Using SIESTA with AM05, we search for the biaxial strain in the (11-20) plane giving HfCoSi2Ge2 (R3m) a volume per atom of 15.79 Å³, within 0.03 Å³. Only the settings -3, -2, -1 and 0 % are available for runs.

The first run, at 0 %, gives 15.89 Å³.

The value so far is too high. Since stretching a crystal usually gives it more volume, the next run uses -2 %, which gives 15.56 Å³.

A straight line through the last two runs reaches the target at about -0.6 %. The nearest available setting is -1 %, which gives 15.72 Å³.

Neither -1 % nor 0 %, which are neighbours among the available settings, gives a result within the tolerance, although 15.79 Å³ lies between the two. Of these, -1 % is closer, with 15.72 Å³. A linear estimate places the target near -0.6 %.